Crystals that contain vanadium: search for a set density of states near the Fermi level

This search looked for a crystal among 16 crystals that contain vanadium whose density of states near the Fermi level came to 0.49 states/eV per atom within 0.02 states/eV per atom, calculating each candidate in turn with HSE06 in VASP 6.6.1. The crystal structures had been relaxed beforehand with r2SCAN. Each candidate was listed with its mean atomic mass, which was known beforehand.

| candidate | structure | mean atomic mass (u) |
|---|---|---|
| VWSi2C4 | P3m1 | 42 |
| Ti2VSiC4 | P3m1 | 28 |
| VCo3 | Cu3Au type | 57 |
| VWB2 | Amm2 | 64 |
| VSe | WC type | 65 |
| TiVSi4 | F222 | 35 |
| Zr2V2C3N | R-3m | 42 |
| VRu3 | Cu3Au type | 89 |
| VMo | CsCl type | 73 |
| VGaSe2 | R-3m | 70 |
| VGa | P4/mmm | 60 |
| VGaS2 | R-3m | 46 |
| VAl | Cmmm | 39 |
| VCr | CsCl type | 51 |
| VMo | Cmmm | 73 |
| V2Al | I4/mmm | 43 |

In earlier results for crystals that contain vanadium, those with a higher mean atomic mass had mostly shown a higher density of states near the Fermi level. The candidates were selected on this basis. TiVSi4 was calculated first and gave 0.22 states/eV per atom. The value lay below the target. VGa, with a higher mean atomic mass of 60 u, was calculated next and gave 0.36 states/eV per atom. The linear estimate from the last two results pointed to a mean atomic mass of about 83 u, and VRu3, whose mean atomic mass was 89 u, came closest of the remaining crystals. It gave 0.79 states/eV per atom. Following a straight line through the two latest results, the target lay at a mean atomic mass of about 69 u. VGaSe2, at 70 u, was the nearest of those left and gave 0.32 states/eV per atom. The result fell short of the target, and VMo (CsCl type), whose mean atomic mass was 73 u, was chosen for its higher mean atomic mass. It gave 0.50 states/eV per atom. This crystal was the one sought, and no further candidates were examined.